Calculations with PET-OMat-S in UPET 0.3.1 were made for one candidate after another, to find among 12 crystals of space group I4/mmm that contain nitrogen one with a bulk modulus of 173.8 GPa within 4.0 GPa. The following table gives the volume per atom of the candidates, as found in earlier calculations.

```
candidate,volume per atom (Å³)
Ti4CN2,11.1
Y2AlN3,13.2
YSc2N3,12.7
Hf2CrN3,11.0
Y2GaN3,13.5
Y2In3N5,13.8
Ti4CN3,9.8
Y2InN3,14.3
Hf3C2N,12.2
ZrHf4N5,11.7
Zr7HfN8,12.1
Co5Pd3N2,11.5
```

In earlier results for crystals of space group I4/mmm that contain nitrogen, those with a larger volume per atom had mostly shown a lower bulk modulus. The candidates were selected on this basis. First, Ti4CN3 was calculated, giving 262.0 GPa. This was too high, so a crystal with a larger volume per atom came next: Hf3C2N, with 12.2 Å³. It gave 245.1 GPa. Since the value was above the target, the search moved to a larger volume per atom with Y2InN3, at 14.3 Å³, which gave 147.1 GPa. A straight line through the last two results put the target at a volume per atom of about 13.7 Å³. Of the remaining candidates, Y2In3N5 (13.8 Å³) came nearest and gave 150.0 GPa. A result that low called for a smaller volume per atom. The next candidate, Y2AlN3, with a volume per atom of 13.2 Å³, gave 142.1 GPa. The result for Y2AlN3 moved away from the target, against the rule of thumb, so the volume per atom was not all that counted. The search went on. Since the value was below the target, the search moved to a smaller volume per atom with YSc2N3, at 12.7 Å³, which gave 173.7 GPa. With this result, the crystal that had been sought was found after six runs.